Question: which of the 11 crystals of space group Im-3m that contain oxygen reaches a band gap of 2.1 eV, within 0.2 eV? It is answered by calculating one candidate at a time with r2SCAN in the unnamed code.

Given data: the volume per atom of every candidate, taken from earlier calculations.

```
candidate,volume per atom (Å³)
Li3W4O12,11.9
Ba3CaTi4O12,12.4
LaLu3Al4O12,10.0
K3W4O12,12.4
Na3W4O12,12.1
BaCa3Ti4O12,11.8
LaY3Al4O12,10.2
W3MoO12,13.7
WMo3O12,13.6
La3YAl4O12,10.6
La3LuAl4O12,10.6
```

To choose the next candidate, use the trend seen earlier for crystals of space group Im-3m that contain oxygen: those with a larger volume per atom mostly have a smaller band gap. The first candidate is La3YAl4O12, with a band gap of 3.9 eV. That is too high, so a crystal with a larger volume per atom comes next: Li3W4O12, with a volume per atom of 11.9 Å³. It gives 0.0 eV. That is too low, so a crystal with a smaller volume per atom comes next: BaCa3Ti4O12, with a volume per atom of 11.8 Å³. It gives 2.3 eV. The search therefore ends here, after three runs, with the crystal that reaches 2.1 eV.